The target is a volume per atom of 27.523 Å³ for In6As5P (Pm), within 0.200 Å³. The setting to vary is share of In replaced by Al. Each run uses PET-MAD-S 1.6 in UPET 0.3.1. The settings at which a calculation may be performed are restricted to 0, 16.7, 66.7, 83.3 and 100 %.

The first run is at 100 %. It gives 22.510 Å³. The first run used a setting at one end of the range. Its result was too low. Only settings on one side remain. The next run uses 83.3 %. It gives 23.353 Å³. A linear estimate from the last two runs points to about 1 %. The run at 0 % is the nearest possible. Its value is 27.944 Å³. Now the target is enclosed by the runs at 0 % and 83.3 %. The next setting, 66.7 %, sits between them. It gives 24.199 Å³. One result is above the target, the other below. They come from 0 % and 66.7 %. The next run is at 16.7 %, and it yields 26.950 Å³. The available settings cannot reach 27.523 Å³. The target lies between the results of the neighbours 0 % and 16.7 %. Each result is outside the tolerance. The nearer one belongs to 0 %: 27.944 Å³. On a straight line, the target would be reached at about 7 %.

The next table gathers the runs. Each row is one run, in the order it was made.

| share replaced (%) | volume per atom (Å³) |
|---|---|
| 100 | 22.510 |
| 83.3 | 23.353 |
| 0 | 27.944 |
| 66.7 | 24.199 |
| 16.7 | 26.950 |